Finding a target maximum atomic spin moment among crystals of two elements

Among 9 crystals of two elements, we look for a maximum atomic spin moment of 1.704 μB. A deviation of up to 0.060 μB is accepted. Candidates are calculated one by one with PBEsol, using GPAW. Before these calculations, the structures had been relaxed with PBE. From earlier calculations, the density of states near the Fermi level of each candidate is known:

\begin{tabular}{lr}
\hline
candidate & DOS within 0.2 eV of the Fermi level (states/eV per atom) \\
\hline
CoCu (WC type) & 1.04 \\
Fe4Co (R-3m) & 0.58 \\
ZrCo2 (cubic Laves) & 1.31 \\
Co3Ag (Cu3Au type) & 1.19 \\
VPt3 (Cu3Au type) & 1.15 \\
Co4N (P-43m) & 1.19 \\
FeNi (P4/nmm) & 0.92 \\
CoRh (R-3m) & 1.52 \\
Co3Cu (Cu3Au type) & 1.13 \\
\hline
\end{tabular}

We use a trend from earlier results. In crystals of two elements, the maximum atomic spin moment is mostly smaller when the density of states near the Fermi level is higher. First candidate: VPt3. Result: 1.365 μB. Since the result is too low, we choose a crystal with a lower density of states near the Fermi level. This is CoCu, at 1.04 states/eV per atom. Its result is 1.694 μB. This crystal meets the target of 1.704 μB. The search ends after two runs.